Calculations with PBEsol, performed in GPAW, are used to determine the pressure at which Na2GeO3 (Cmc2_1) attains a density of 4.689 g/cm³, within 0.070 g/cm³. The admissible settings for a run are limited to 0, 5, 10, 15 and 20 GPa.

The initial run is made at 0 GPa and gives 3.289 g/cm³. At this stage the result was too low. It is known that pressure raises the density. Accordingly, the search moved to 5 GPa, where the calculated value was 3.549 g/cm³. The change was in the right direction but insufficient. Continuing to 10 GPa gives 3.761 g/cm³.

Since the last step moved toward the target without reaching it, the setting is taken further, to 20 GPa, giving 4.700 g/cm³. This satisfies the tolerance. In total the search comprised four runs. By interpolation between the calculated points, the setting for exactly 4.689 g/cm³ is about 19.88 GPa.